We had 8 crystals of space group I-4m2 and wanted one with a band gap of 1.672 eV, give or take 0.070 eV. Each candidate took its own PBE calculation in VASP 6.6.1, one after the other.

Earlier calculations had already given us the formation energy of all the candidates. They are listed here.

| candidate | formation energy (eV/atom) |
|---|---|
| Ti3Pt3SiGe2 | −0.8942 |
| Cd4TeSeS2 | −0.3964 |
| B3PN2 | −0.4961 |
| Li2LuInO4 | −2.3753 |
| Y2AlInN4 | −0.9196 |
| SrMgTa2N4 | −0.7133 |
| Mg5TeSe2S2 | −1.2228 |
| PdPtSi | −0.6852 |

The choice was guided by earlier results for crystals of space group I-4m2, where those with a higher formation energy mostly had a smaller band gap.

1. The first candidate was PdPtSi, and its band gap came out as 0.000 eV.
2. Since the result was below the target, we moved to a lower formation energy and took Mg5TeSe2S2 (−1.2228 eV/atom), which gave 1.832 eV.
3. To bring the value down, the next pick had a higher formation energy. It was Y2AlInN4, whose formation energy was −0.9196 eV/atom, and the result was 1.631 eV.

So this was the crystal we had been looking for.